At which pressure does the mean nearest-neighbour distance of Ge2TeS (P4/mmm) reach 2.7960 Å, within 0.0040 Å? I answer this question with calculations using PBE in VASP 6.6.1. Calculations are available only at the following settings: 0, 1.5, 3 and 6 GPa.

The first run, at 0 GPa, gives 2.8827 Å. It is known that pressure usually brings the atoms closer together. With the current value too high, this points me towards 3 GPa, where the result is 2.8339 Å. A linear estimate from the last two results places the target near 5.3 GPa. I therefore ran at 6 GPa, the closest setting available, which gives 2.7938 Å. This lies within the tolerance of the target, so I end the search here, after three runs.